Which of 10 crystals that contain silicon has a density of 2.0 g/cm³, within 0.3 g/cm³? Calculations with HSE06 in the unnamed code, one candidate at a time, can find out. Each candidate comes with a known mean atomic mass, shown in the following table.

```
candidate,structure,mean atomic mass (u)
Li2HgSiSe4,Ama2,69.80
MgCu2SiS4,Pmn2_1,38.47
LuSiO,R-3m,73.02
Ca3SiO,Pm-3m,32.86
Be2Si,antifluorite,15.37
TaNbSi,Fmmm,100.65
W4Si7Ge,Imm2,83.72
TiMoSi4,C2/m,42.69
ZnSiO3,R3c,28.29
ZrTiSi,P-62m,55.73
```

Previous results offer a hint for crystals that contain silicon: where the mean atomic mass is higher, the density is mostly higher too. The first candidate is MgCu2SiS4, and its density comes out as 3.4 g/cm³. Above the target, then. Next in line is ZnSiO3, chosen for its lower mean atomic mass of 28.29 u, and it gives 5.6 g/cm³. Here ZnSiO3 goes the wrong way, which shows that mean atomic mass is not the whole story. The search continues. Since the value is above the target, Be2Si follows, its mean atomic mass of 15.37 u being lower. It returns 2.1 g/cm³. This crystal fits, and the search ends here.